## Screening of crystals of space group P4/mmm for a chosen value of the minimum direct gap

This search targets a minimum direct gap of 3.4 eV (within 0.1 eV) among 11 crystals of space group P4/mmm. I calculate candidates one by one with revPBE in FLEUR. Before these calculations, I relaxed the crystal structures with a different method, PBE. The mean atomic mass is already known for every candidate and is listed below.

| candidate | mean atomic mass (u) |
|---|---|
| TaAlSn2O6 | 54 |
| Ba2HfPbO6 | 76 |
| BaCaSn2O6 | 51 |
| Ba2ZrTiO6 | 51 |
| NaLaZr2O6 | 44 |
| BaZr2PbO6 | 62 |
| CaCdF4 | 38 |
| TaAlPb2O6 | 72 |
| KLaHf2O6 | 63 |
| Li6BrClO2 | 19 |
| Sr2TaAlO6 | 48 |

In earlier results for crystals of space group P4/mmm, candidates with a higher mean atomic mass mostly showed a smaller minimum direct gap. I choose the next candidate accordingly.

CaCdF4 is calculated first and gives 4.4 eV. With the result above the target, I move to BaCaSn2O6, whose mean atomic mass of 51 u is higher. The calculation gives 1.7 eV. From a linear estimate based on the last two results, I expect the target near a mean atomic mass of 43 u. The nearest remaining candidate is NaLaZr2O6, at 44 u, which yields 3.4 eV. This crystal is the one sought, as its value is close enough to 3.4 eV to meet the tolerance.